To find the share of Cd replaced by Zn that brings the bulk modulus of Cd4Te2SeS (Amm2) to 60 GPa, within a tolerance of 2 GPa, a sequence of Stillinger-Weber calculations was run with LAMMPS. It should be kept in mind that the available settings are limited to 0, 25, 50, 75 and 100 %.

The opening run is made at 75 % and returns 67 GPa.

Being too high, the value calls for a second run to find the direction, and at 25 % this yields 52 GPa.

A straight line through the last two runs reaches the target at about 52 %, and the nearest available setting, 50 %, gives 60 GPa.

As this result falls within the tolerance around the target of 60 GPa, the search stopped at this point.